## The strain along [0001] under uniaxial stress at which AlGa2InO6 (R3) reaches a given uniaxial stress

At what strain along [0001] under uniaxial stress does the uniaxial stress of AlGa2InO6 (R3) come to −4.57 GPa, within 0.50 GPa? This is answered by calculations with MACE-MPA-0, carried out in MACE. Calculations exist at -2, -1, +1 and +2 %. Settings in between were not run.

A first run is made at −1 %. It gives −2.39 GPa. The value so far is too high. Since more stretching needs more tensile stress, the next run uses −2 %, which gives −4.82 GPa. Since this falls within the tolerance, the search is complete. Interpolated between the runs, the point where the value is exactly −4.57 GPa lies at about −1.90 %.